Target: a Fermi velocity of 7.649 ×10⁵ m/s for TiRu (CsCl type), within 0.007 ×10⁵ m/s, set by pressure. Runs use PBEsol in CP2K. Calculations are available only at 0, 1.5, 3 and 4.5 GPa.

The search begins at 0 GPa, giving 7.504 ×10⁵ m/s.

Since the first run, at an extreme setting, came out too low, only the settings on one side remain. Setting 3 GPa follows and gives 7.602 ×10⁵ m/s.

By a straight line through the last two results, the target lies at about 4.4 GPa. Run at the nearest setting, 4.5 GPa: 7.648 ×10⁵ m/s.

The target 7.649 ×10⁵ m/s is met within the tolerance, which ends the search after three runs.

Below, the same runs appear in the order in which they were carried out.

| pressure (GPa) | mean Fermi velocity (×10⁵ m/s) |
|---|---|
| 0 | 7.504 |
| 3 | 7.602 |
| 4.5 | 7.648 |